Finding the share of S replaced by Se that gives ZnS (zinc blende) a chosen maximum zone-centre vibration frequency

Using GPAW with PBEsol, we search for the share of S replaced by Se giving ZnS (zinc blende) a maximum zone-centre vibration frequency of 323.0 cm⁻¹, within 5.0 cm⁻¹. The available settings are 0, 25, 50 and 100 %, and runs are limited to these.

Starting at 25 %, the calculation yields 312.1 cm⁻¹. Too low so far. To find the right direction, a second run at 100 % is made, giving 216.1 cm⁻¹. The result moved away from the target. Going the other way, 0 % gives 324.6 cm⁻¹. Since this falls within the tolerance, no further run is needed.